# Reaching a target density in ScAlN2 (C2/m) by adjusting the biaxial strain in the (001) plane

This section asks what biaxial strain in the (001) plane brings the density of ScAlN2 (C2/m) to 4.10 g/cm³. A tolerance of 0.01 g/cm³ applies, and the calculations use PBEsol in VASP 6.6.1. The accessible settings are limited to 0, +1, +2 and +3 %.

A first run at 0 % gives 4.21 g/cm³. The value so far is too high. It is known that stretching a crystal usually lowers its density. The next run therefore uses +2 %, which gives 4.10 g/cm³. The target of 4.10 g/cm³ is thus met within the tolerance. The search ends after two runs.